## Screening films that contain fluorine by electron affinity

The electron affinity should be 2.756 eV, within 0.200 eV. Candidates: 13 films that contain fluorine, calculated in turn with PBEsol in Quantum ESPRESSO 7.5. Earlier calculations give the mean nearest-neighbour distance of each candidate:

| candidate | crystal structure | film | mean nearest-neighbour distance (Å) |
|---|---|---|---|
| CoF2(100) | rutile | 9.2 Å | 1.961 |
| SrBrF(100) | P4/nmm | 6.3 Å | 2.653 |
| SrCdF4(11-20) | R-3m | 7.9 Å | 2.305 |
| CaClF(111) | – | 8 Å, F at the surface | 2.770 |
| CaPbF4(010) | P2_1/m | 7.5 Å | 2.266 |
| Cs2InAgF6(110) | Fm-3m | 9.6 Å | 2.290 |
| BaZnF4(110) | Cmc2_1 | 4.0 Å | 2.040 |
| Si3F(0001) | – | 10 Å, H-capped, F at the surface | 1.975 |
| MgCoF4(010) | Cmmm | 6.6 Å | 1.948 |
| CsKF2(110) | P4/mmm | 8.6 Å | 2.719 |
| Al4N3F3(100) | C2 | 8.1 Å | 1.845 |
| CaZnF4(010) | Cmmm | 3.5 Å | 2.095 |
| CsNbF6(11-20) | R-3 | 4.0 Å | 2.027 |

Earlier results for films that contain fluorine show that those with a larger mean nearest-neighbour distance mostly have a smaller electron affinity. This guides the choice of the next candidate. Si3F(0001) is calculated first and gives 5.742 eV. Too high. SrBrF(100), whose mean nearest-neighbour distance is 2.653 Å, is larger in mean nearest-neighbour distance and gives 1.643 eV. Too low, so a crystal with a smaller mean nearest-neighbour distance is next: SrCdF4(11-20) (mean nearest-neighbour distance 2.305 Å). It gives 2.702 eV. The result is close enough to 2.756 eV, and the search ends with this crystal.